The aim here is to find the pressure at which ZnAg2SnS4 (I-42m) has a lattice parameter c of 11.7679 Å, to within 0.0060 Å, using PBEsol in VASP 6.6.1. Runs can be carried out at 0, 1.5, 3, 4.5 and 6 GPa but not in between or beyond these settings.

The search begins at 0 GPa, with a result of 11.8804 Å.

So far the value is too high. Since pressure usually shortens the lattice parameters, the next run moves to the side that this points to, with 1.5 GPa, and gives 11.8314 Å.

A linear estimate from the last two results puts the target near 3.4 GPa. We therefore run at 3 GPa, the closest available setting, and obtain 11.7963 Å.

From a linear estimate based on the last two runs, the target lies at about 4.2 GPa. Running at 4.5 GPa, the nearest available setting, yields 11.7706 Å.

That is within the tolerance, so the search stops here.